We determine the biaxial strain in the (100) plane for which the band gap of SiGeN2O (P2_1) equals 5.16 eV within 0.01 eV, and we do so by running HSE06@PBE calculations in GPAW 26.7.0. The calculations use crystal structures that we relax beforehand with PBE. Only the settings -0.75, 0, +0.75 and +1.5 % are open to us for calculations.

We start at −0.75 % and obtain 5.23 eV. I start at one end of the range, and the result is too high. This leaves settings on one side only. With +0.75 %, the value becomes 5.07 eV.

We fit a straight line to the last two runs and find the target at roughly −0.09 %. Running at 0 %, the nearest available setting, gives 5.16 eV. The search stops here, with three runs in total, because this value matches 5.16 eV closely enough.